Finding the pressure at which Y2TaN3O (Immm) reaches a given lattice parameter a

To find the pressure that gives Y2TaN3O (Immm) a lattice parameter a of 3.870 Å within 0.005 Å, I ran CHGNet 0.3.0 calculations in the chgnet package. The available settings for runs are 0, 5, 10 and 15 GPa, and no others.

Starting at 0 GPa gives 3.906 Å. The value so far is too high. Since pressure usually shortens the lattice parameters, the next run was 10 GPa, which gave 3.835 Å.

A linear estimate through the last two runs gives about 5.1 GPa. 5 GPa is the nearest setting there, with 3.867 Å. That is close enough to 3.870 Å, so no further runs are needed.